For AlInCu2O4 (C2/m), which strain along [100] under uniaxial stress gives a volume per atom of 12.010 Å³ within 0.004 Å³? Calculations with SevenNet-0+D3(BJ) in SevenNet 0.13.0 answer this. The calculations cover -1, -0.5, 0, +0.5 and +1 %. No other settings are available.

At 0 %, the first calculation gives 11.970 Å³. The last result was too low. The next step follows because stretching a crystal usually gives it more volume. It is +0.5 %, which gives 11.988 Å³. By a straight line through the last two results, the target lies at about +1.11 %. Closest setting: +1 %. It gives 12.011 Å³. The target was 12.010 Å³. This result is within the tolerance, so the search stops.

The runs above are summarized in the table below, oldest first.

| strain (%) | volume per atom (Å³) |
|---|---|
| 0 | 11.970 |
| 0.5 | 11.988 |
| 1 | 12.011 |